The following question is considered: at which pressure is a density of 6.012 g/cm³ obtained for GeSe (rock salt), within 0.008 g/cm³? It is answered by calculations with LDA in CP2K. The settings open to calculation are restricted to 0, 0.5, 1 and 2 GPa.

At 0 GPa, the first run yields 5.990 g/cm³.

The value obtained so far is too low. Since pressure raises the density, the next run is made at 0.5 GPa, which gives 6.030 g/cm³.

No setting meets the tolerance. The settings 0 GPa and 0.5 GPa are neighbours, and their results enclose the target of 6.012 g/cm³ without either coming close enough. Of the two, 0.5 GPa comes closest, giving 6.030 g/cm³. Interpolating linearly between them, the target would be reached at about 0.27 GPa.